Search among 10 crystals of space group Cmmm for a density of 6.8 g/cm³, within 0.3 g/cm³. Each candidate is calculated separately with PET-MAD-S 1.6, using UPET. For each candidate, the mean atomic mass is already available:

| candidate | mean atomic mass (u) |
|---|---|
| Hf2TiNbN4 | 69 |
| Y3NbO7 | 43 |
| NbPF | 48 |
| Na6ICl5 | 37 |
| TaNb3Ru4 | 108 |
| Ti2NbVN4 | 37 |
| AgPF4 | 36 |
| W2MoS8O | 61 |
| ZrHf5C2N4 | 89 |
| ZrHfN | 95 |

For crystals of space group Cmmm, earlier results indicate that the density is mostly higher where the mean atomic mass is higher. The choice of candidates follows this trend.

1. W2MoS8O is calculated first and gives 3.9 g/cm³.
2. The last result is too low, so the next candidate has a higher mean atomic mass: ZrHf5C2N4, with 89 u. It gives 12.2 g/cm³.
3. Fitting a straight line to the last two results gives a mean atomic mass of roughly 71 u. Of those left, Hf2TiNbN4 (69 u) is nearest, and its value is 10.5 g/cm³.

The search ends without a match. From the results so far and the rule that guided the search, the wanted crystal should have a mean atomic mass between 61 u and 69 u, but none of the untried candidates falls in that interval. The closest result was that of W2MoS8O, at 3.9 g/cm³.